# A search of crystals of three elements for a chosen effective hole mass

Which of 11 crystals of three elements comes to an effective hole mass of 0.257 mₑ, give or take 0.060 mₑ? To find out, vdW-DF-cx calculations in SIESTA are run for one candidate at a time. Atomic positions and cells were taken from a prior relaxation with PBE. The following table gives, for each candidate, the band gap obtained in earlier calculations.

| candidate | band gap (eV) |
|---|---|
| Hf5SnN8 (F-43m) | 0.8 |
| Al7Sb4P3 (C2) | 1.2 |
| Hf3TiS8 (P-4m2) | 0.3 |
| ZrSi3O8 (P2/m) | 1.2 |
| ZnSiN2 (R3m) | 0.7 |
| Zr3HfS8 (P-4m2) | 0.8 |
| ZrGe3O8 (P2/m) | 1.0 |
| ScBO3 (R-3c) | 4.1 |
| SnSiO4 (C2) | 2.4 |
| ScFe3O6 (R3) | 0.5 |
| La4S3N2 (Pnnm) | 1.1 |

The choice is guided by earlier results for crystals of three elements, in which the band gap and the effective hole mass mostly rise together.

Starting with ScFe3O6, the calculation gives 1.462 mₑ.

The value is too high, which points to a smaller band gap. The next choice, Hf3TiS8 at 0.3 eV, yields 0.284 mₑ.

This meets the target of 0.257 mₑ within the tolerance, so this crystal is the match, after two runs.